The question here is the pressure at which the band gap of ScGe2SbTe5 (P3m1) comes to 0.26 eV, within 0.01 eV. It is answered by calculations with r2SCAN in GPAW. All structures used here had first been relaxed with r2SCAN+rVV10. Calculations can be done at 0, 1, 2 and 3 GPa and at no other setting.

At 0 GPa, the first run gives 0.42 eV. A value that is too high at the outermost setting leaves a single direction open. The search therefore continues with 1 GPa and obtains 0.33 eV. A straight line through the two latest results crosses the target near 1.8 GPa. The closest available setting is 2 GPa, and it yields 0.26 eV. The result lies close enough to 0.26 eV, so the search stops after three runs.

Every run described above is included in the table below, which keeps the order in which the runs were made.

\begin{tabular}{lr}
\hline
pressure (GPa) & band gap (eV) \\
\hline
0 & 0.42 \\
1 & 0.33 \\
2 & 0.26 \\
\hline
\end{tabular}